Among 9 crystals of space group Fm-3m, find one with a Debye temperature of 93.99 K to within 9.00 K. Each candidate needs its own PET-MAD-S 1.6 calculation in UPET 0.3.1.

We start from known values. Earlier calculations give the mean nearest-neighbour distance listed here for each candidate.

| candidate | mean nearest-neighbour distance (Å) |
|---|---|
| AlIr7 | 2.7119 |
| K6CdCl8 | 2.9068 |
| Ti6AlInC2 | 2.2730 |
| Cs2NaLaCl6 | 2.9602 |
| Cs2NaScCl6 | 2.7632 |
| Y6GaInC2 | 2.6420 |
| Cs2NaYCl6 | 2.8759 |
| In2SnF6 | 2.2187 |
| Cs2HfI6 | 3.1377 |

Among crystals of space group Fm-3m, a larger mean nearest-neighbour distance mostly goes with a lower Debye temperature. We use this to choose the next candidate.

Our first choice is Ti6AlInC2. The calculation gives 512.74 K. That is too high. So we pick a crystal with a larger mean nearest-neighbour distance: Cs2NaLaCl6, whose mean nearest-neighbour distance is 2.9602 Å. It gives 185.01 K. This is above the target. Next comes Cs2HfI6, whose mean nearest-neighbour distance is larger: 3.1377 Å. It gives 98.07 K. That is the crystal we wanted. It took three runs.